A crystal with a maximum zone-centre phonon frequency without LO shift of 530.59 cm⁻¹, to within 20.00 cm⁻¹, is to be found among 14 crystals of space group P6/mmm. Each candidate is calculated in turn with PET-OMat-S in UPET. The bulk modulus of each candidate, known from earlier calculations, is listed in the following table.

```json
[
  {"candidate": "NaLaPt10", "bulk modulus (GPa)": 165},
  {"candidate": "Ti", "bulk modulus (GPa)": 106},
  {"candidate": "HfMn6Ge2Sn4", "bulk modulus (GPa)": 100},
  {"candidate": "ReMoO6", "bulk modulus (GPa)": 166},
  {"candidate": "NaLaCu10", "bulk modulus (GPa)": 92},
  {"candidate": "MgGa6Co6", "bulk modulus (GPa)": 122},
  {"candidate": "ThRu3Si2", "bulk modulus (GPa)": 194},
  {"candidate": "BaLi2", "bulk modulus (GPa)": 9},
  {"candidate": "TaB2", "bulk modulus (GPa)": 292},
  {"candidate": "Al2Mo", "bulk modulus (GPa)": 148},
  {"candidate": "PrMn3C2", "bulk modulus (GPa)": 197},
  {"candidate": "ThNi5", "bulk modulus (GPa)": 159},
  {"candidate": "YMn2Al3", "bulk modulus (GPa)": 99},
  {"candidate": "SrNi5", "bulk modulus (GPa)": 114}
]
```

Earlier results for crystals of space group P6/mmm show that those with a higher bulk modulus mostly have a higher maximum zone-centre phonon frequency without LO shift. This was used to guide the choice of candidates.

Al2Mo is calculated first. A maximum zone-centre phonon frequency without LO shift of 407.94 cm⁻¹ is obtained. Since the value is too low, a candidate with a higher bulk modulus is chosen. ThRu3Si2 (194 GPa) gives 425.50 cm⁻¹. A crystal with a higher bulk modulus is required, as the last value is too low. PrMn3C2, whose bulk modulus is 197 GPa, yields 517.38 cm⁻¹. The target 530.59 cm⁻¹ is thereby met, so this crystal was taken as the one looked for.